TiS (NiAs type): biaxial strain in the (0001) plane required for a target density of states near the Fermi level

We seek the biaxial strain in the (0001) plane at which the density of states near the Fermi level of TiS (NiAs type) reaches 0.673 states/eV per atom within 0.008 states/eV per atom, using calculations with LDA in the unnamed plane-wave code. The accessible settings are limited to 0, +0.75, +1.5 and +2.25 %.

At 0 %, the first run yields 0.566 states/eV per atom.
The first run used an extreme setting and gave a value below the target, so only settings on one side remain. The next is +0.75 %, which gives 0.606 states/eV per atom.
From a straight line through the last two results, the target lies at about +2.01 %. We run at +2.25 %, the nearest setting available, and obtain 0.689 states/eV per atom.
The target lies between the results at +0.75 % and +2.25 %, so the next run is at +1.5 %, between them. It gives 0.648 states/eV per atom.
The search ends without a match: +1.5 % and +2.25 % are adjacent settings whose results bracket 0.673 states/eV per atom, but both lie outside the tolerance. +2.25 % comes closest, at 0.689 states/eV per atom, and a straight line between the two results meets the target near +1.96 %.